## Finding the biaxial strain in the (0001) plane at which Al2GaInO6 (R3) reaches a wanted band gap

This search targets a band gap of 3.98 eV (within 0.02 eV) for Al2GaInO6 (R3), varying the biaxial strain in the (0001) plane. All runs use SCAN in GPAW. The geometries used here come from earlier relaxations with PBEsol. Runs can be performed at -3.6, -2.4, -1.2 and 0 %, but not at any intermediate setting.

We start at 0 %, which gives 3.73 eV. Our first choice was an extreme setting, and its result was too low. All remaining candidates therefore lie on one side, and -2.4 % comes next, with a result of 3.97 eV. This lies within the tolerance, which completes the search.